Which of the 12 crystals of space group P4/nmm has a mean nearest-neighbour distance within 0.030 Å of 2.800 Å? I calculated the candidates in turn with MACE-MPA-0, using MACE 0.3.16.

Below, the candidates are listed with their mean atomic mass, known in advance.

```
candidate,mean atomic mass (u)
LiFeAs,45.9
HfSiS,79.5
TiAlN2,25.7
ScTiN2,30.2
BaSrHfSnO6,61.8
KLaTiO4,41.4
MnCuAs,64.5
BaZrNbPbO6,62.5
TiNi,53.3
FeAgAs,79.5
AgPt,151.5
PbClF,87.2
```

The choice of the next candidate is guided by earlier results for crystals of space group P4/nmm, in which a higher mean atomic mass mostly coincided with a larger mean nearest-neighbour distance.

Starting with BaZrNbPbO6, the result is 2.238 Å.

Too low, so AgPt was next, as its mean atomic mass of 151.5 u is higher. The result was 2.815 Å.

With this result, the crystal sought has been found, after two runs.